Cd2SnO4 (Pbam): finding the biaxial strain in the (100) plane that gives a target minimum direct gap

The question addressed by these PBEsol calculations in the unnamed code is at which biaxial strain in the (100) plane the minimum direct gap of Cd2SnO4 (Pbam) equals 0.485 eV, within a tolerance of 0.007 eV. Only the settings -2.4, -1.2, 0, +1.2 and +2.4 % were available for the runs.

The first run, at 0 %, gives 0.501 eV. The value is above the target. Since one run alone does not indicate the direction, a second calculation follows at −1.2 %, yielding 0.533 eV.

Turning back past the earlier setting, the next run at +1.2 % yields 0.467 eV, as the previous step moved away from the target. Both neighbouring settings, 0 % and +1.2 %, miss the tolerance, although the target of 0.485 eV lies between their results. The search therefore reports 0 % as the closest, with 0.501 eV. Interpolating linearly between the two results gives an estimate of about +0.6 %.